For ZrCuSiAs (P4/nmm), the biaxial strain in the (001) plane is sought at which an in-plane stress of -2.62 GPa is obtained, with a tolerance of 0.50 GPa. All runs were carried out with r2SCAN in VASP 6.6.1. Runs are possible at -2, -1, +1 and +2 % only, and no other settings were considered.

The search is started at +1 %, which yields 2.44 GPa.
The last value was found to be too high. This points to the side of -1 %, because more stretching needs more tensile stress, and a value of -2.62 GPa was obtained with that setting.
This is within the tolerance of the target, -2.62 GPa, and the search was ended after two runs.